# Finding the pressure at which ZnS (wurtzite) reaches the wanted density

At what pressure does the density of ZnS (wurtzite) come to 4.562 g/cm³, within 0.020 g/cm³? The runs below, done with PBEsol in VASP 6.6.1, answer this. Keep in mind that we can run it at 0, 2.5, 5 and 7.5 GPa, and at no other setting.

The first run was at 5 GPa, with a result of 4.446 g/cm³.

Up to now the value is too low. It is known that pressure raises the density. Following that, the search moves on to 7.5 GPa, where the result is 4.553 g/cm³.

With 4.553 g/cm³ at 7.5 GPa, the target is met. In all, this took two runs.